Which of 9 crystals of space group I-42d has an effective electron mass of 0.313 mₑ, within 0.010 mₑ? The effective electron mass is calculated with rev-vdW-DF2 in CP2K, one candidate at a time.

Candidates and their minimum direct gap, known from earlier calculations:

```
candidate  minimum direct gap (eV)
AlAgTe2                        1.0
SiTe2                          1.3
LiGaS2                         2.8
LiBS2                          2.4
SiS2                           3.0
GeO2                           3.8
AuBS2                          1.5
ScInN2                         2.2
InBN2                          1.8
```

Earlier results show a pattern for crystals of space group I-42d. Those with a larger minimum direct gap mostly also have a larger effective electron mass, which guides the next pick.

1. The search starts with LiBS2, which gives 0.421 mₑ.
2. That is too high, so a crystal with a smaller minimum direct gap is next: AuBS2, at 1.5 eV. It gives 0.213 mₑ.
3. A linear estimate gives a minimum direct gap of about 1.9 eV. The closest remaining candidate is InBN2, at 1.8 eV, with 0.312 mₑ.

That matches the target of 0.313 mₑ, so this is the crystal sought. The search ends after three runs.